**Nb2Se3S (single layer) and share of Se replaced by Te: a step-by-step search for a wanted lattice parameter b**

This search asks which share of Se replaced by Te gives Nb2Se3S (single layer) a lattice parameter b of 5.939 Å, with a tolerance of 0.010 Å. The answer comes from a series of calculations with PBEsol in GPAW. Only 0, 33.3, 66.7, 83.3 and 100 % are available as settings for the runs, and any answer must be chosen from among them.

Our first calculation, at 0 %, yields 5.877 Å. Since the first run sat at the edge of the available settings and its value was too low, all remaining candidates lie on one side. Of these, 33.3 % comes next, and it gives 5.940 Å. That result is close enough to the target, 5.939 Å, and the search ends after two runs.